# Finding the share of N replaced by As that gives InN (rock salt) a wanted lattice parameter a

We want the lattice parameter a of InN (rock salt) to be 4.9427 Å, within 0.0500 Å, and vary the share of N replaced by As to get there. The calculations use PBEsol in GPAW. The available settings are 0, 25, 50, 75 and 100 %. Runs at other values are not possible.

At 100 % the result is 5.6506 Å. First run: extreme setting, value too high. Only the settings on one side remain, so 50 % comes next. Result: 5.2357 Å. A straight line through the last two runs reaches the target at about 15 %. The nearest available setting is 25 %, which gives 4.9651 Å. With this, the target 4.9427 Å is met within the tolerance. The search is complete.